This example asks at which biaxial strain in the (010) plane the volume per atom of Ga3In2AsP4 (Imm2) equals 23.910 Å³, to within 0.050 Å³. We answer it by calculations in tblite with GFN1-xTB. Calculations are available only at the following settings: -1.6, -0.8, 0, +0.8 and +1.6 %.

The first run, at 0 %, gives 23.774 Å³.

The value so far is too low. Since stretching a crystal usually gives it more volume, the next setting should lie on the side this indicates, so we try +0.8 %. It gives 24.013 Å³.

The target of 23.910 Å³ lies between the results for 0 % and +0.8 %, which are neighbouring settings, but neither result is within the tolerance. The closer of the two is +0.8 %, at 24.013 Å³. A straight line between the two results reaches the target at about +0.46 %.